### Finding a crystal with a chosen maximum zone-centre phonon frequency without LO shift among crystals that contain tantalum

Among 13 crystals that contain tantalum, I want one whose maximum zone-centre phonon frequency without LO shift is 374.54 cm⁻¹, within 30.00 cm⁻¹. I run PBEsol in the unnamed plane-wave code, one candidate after another. The volume per atom of every candidate is already known from earlier calculations. I list them here.

```
candidate	volume per atom (Å³)
TaAlCoRu (P4mm)	13.624
TaNbP2 (P-6)	17.630
Li2TaNbO6 (P4/mmm)	12.113
Ta2Mo3 (I4/mmm)	16.122
TaNbH2O6 (R-3)	8.874
Ta2Ru (I4/mmm)	16.202
ZrTaNb2N4 (P3m1)	10.722
TaMoC2 (P-3m1)	10.864
Ta2Al5Cu (P4/mmm)	15.373
TaGaCd2As4 (Pmm2)	25.531
TaCu2 (P6/mmm)	13.322
ZrTaNbVC4 (R3m)	10.823
TiTa2Si6 (C222)	14.133
```

Earlier results for crystals that contain tantalum show that those with a larger volume per atom mostly have a lower maximum zone-centre phonon frequency without LO shift. I use this to choose candidates.

1. Ta2Mo3 comes first. It gives 263.56 cm⁻¹.
2. Too low a result was obtained, and the next candidate, TiTa2Si6, was picked for its smaller volume per atom of 14.133 Å³. Its result is 417.04 cm⁻¹.
3. A straight line through the last two results puts the target at a volume per atom of about 14.684 Å³. Of those left, Ta2Al5Cu comes nearest, at 15.373 Å³. It gives 355.28 cm⁻¹.

That is the crystal sought. I needed three runs to find it.